Which of the crystals that contain vanadium has the shear modulus we want

The task is to find, among 13 crystals that contain vanadium, one with a shear modulus of 85.3 GPa, give or take 6.0 GPa. Candidates are calculated one by one with PET-OMat-S in UPET. The table that follows sets out the formation energy for each candidate, taken from earlier calculations.

```
candidate  structure  formation energy (eV/atom)
Hf3VB4            Pm                       -0.70
VRuSi          P-62m                       -0.49
TiTa2VB4        P2/m                       -0.53
Ti2VMoSi8     P4/mmm                       -0.41
HfVSi8C10         Cm                       -0.12
LiVTe2          R-3m                       -0.53
Nb5VN3            Cm                       -0.88
V2Al3As3         R32                       -0.04
VCrCd2Pt2        R3m                        0.18
HfTiVN3        P-3m1                       -1.51
Ti6VC2N5         R3m                       -1.42
Nb3V2N5         R-3m                       -0.95
Ta4VC5          R-3m                       -0.59
```

Looking at earlier results for crystals that contain vanadium, a higher formation energy generally comes with a lower shear modulus. This trend, limited to crystals that contain vanadium, shapes the search.

The first candidate is Ti6VC2N5, with a shear modulus of 164.6 GPa. Too high, so we turn to a higher formation energy, choosing Hf3VB4 (-0.70 eV/atom), which gives 158.5 GPa. The last result is too high. Going to a higher formation energy means V2Al3As3, with -0.04 eV/atom, and its result is 32.0 GPa. A straight line through the last two results puts the target at a formation energy of about -0.32 eV/atom. The nearest of the remaining candidates is Ti2VMoSi8, at -0.41 eV/atom, and it gives 88.0 GPa. That settles it: this is the crystal that meets the target of 85.3 GPa.